The question is which of 9 platinum-doped crystals reaches a substitution energy of 3.688 eV, within 0.100 eV. Candidates are calculated one after another using PBEsol in the unnamed plane-wave code. Known distance to the site's neighbours of the candidates, taken from earlier calculations:

\begin{tabular}{lrrr}
\hline
candidate & crystal structure & defect & mean distance to neighbours (Å) \\
\hline
AlRu & CsCl type & Pt-doped, cell of 32 atoms & 2.598 \\
ThPd & Pnma & Pt-doped, cell of 32 atoms & 3.013 \\
GeO2 & P4\_2/mnm & Pt-doped, cell of 24 atoms & 1.975 \\
Pd2Si & P-62m & Pt-doped, cell of 27 atoms & 2.411 \\
AlPd & P2\_13 & Pt-doped, cell of 32 atoms & 2.781 \\
In7Pd3 & Im-3m & Pt-doped, cell of 40 atoms & 2.788 \\
CuAu & P4/mmm & Pt-doped, cell of 32 atoms & 2.699 \\
Ti2Pd & I4/mmm & Pt-doped, cell of 27 atoms & 2.707 \\
Rh3Si2 & P-3m1 & Pt-doped, cell of 30 atoms & 2.674 \\
\hline
\end{tabular}

Guide for the choice: in earlier results for platinum-doped crystals, distance to the site's neighbours and substitution energy mostly move in opposite directions, a larger distance to the site's neighbours with a lower substitution energy.

Pt-doped Ti2Pd is calculated first and gives −0.816 eV. That is below the target, so the next candidate should have a smaller distance to the site's neighbours: Pt-doped Pd2Si, whose distance to the site's neighbours is 2.411 Å. It gives −0.060 eV. Since the value is too low, Pt-doped GeO2 is tried next for its smaller distance to the site's neighbours of 1.975 Å. It gives 3.640 eV. The search ends here, with this crystal as the answer.